Target: a longitudinal speed of sound of 7.5 km/s, within 0.1 km/s. The candidates are 12 crystals of three elements. Their longitudinal speed of sound is calculated one by one with PET-OMat-S in UPET 0.3.1.

Earlier calculations supply the volume per atom. The table gives it for every candidate.

```
candidate  structure  volume per atom (Å³)
ZrFe6Si6      P6/mmm                 12.34
ScAuP          P-62m                 17.42
ScVC2           R-3m                 10.55
VZn2Au        P4/mmm                 15.10
AlMo4Se8       F-43m                 20.80
YHfFe4         F-43m                 14.84
SrAlGa3        I-4m2                 21.72
YAlPt          P-62m                 19.91
FeCoNi2        I-4m2                 11.02
ZnSiN2          R-3m                  8.79
Al4Te3S        Pm-3m                 23.65
Pd3PtGe4      Cmc2_1                 16.69
```

Among crystals of three elements, a larger volume per atom mostly goes with a lower longitudinal speed of sound. Earlier results show this. The choice of candidate follows from it.

A first calculation for ZrFe6Si6 gives 7.0 km/s.

This lies below the target. The search moves to a smaller volume per atom. The candidate is FeCoNi2 (11.02 Å³), and it gives 5.8 km/s.

Against the rule of thumb, FeCoNi2 moved the value away from the target. The volume per atom does not settle everything. The search carries on. Being below the target, the result calls for a smaller volume per atom. The next candidate, ZnSiN2 at 8.79 Å³, gives 7.5 km/s.

This crystal is the one sought. The search ends.